The question was at which biaxial strain in the (0001) plane the density of Zr2GaNi8Ag (R3m) reached 8.850 g/cm³, within 0.010 g/cm³. I answered it with calculations using SevenNet-l3i5 in SevenNet. Only the settings -3, -2, -1 and 0 % were available for runs, so I could not check anything in between.

My first run was at 0 %. It gave 8.688 g/cm³. Since stretching a crystal usually lowers its density and the current value was too low, the next run went to -2 %. That run gave 8.855 g/cm³.

With that run inside the tolerance, the search was complete after two runs. If one interpolates between the runs, 8.850 g/cm³ exactly would fall at about -1.94 %.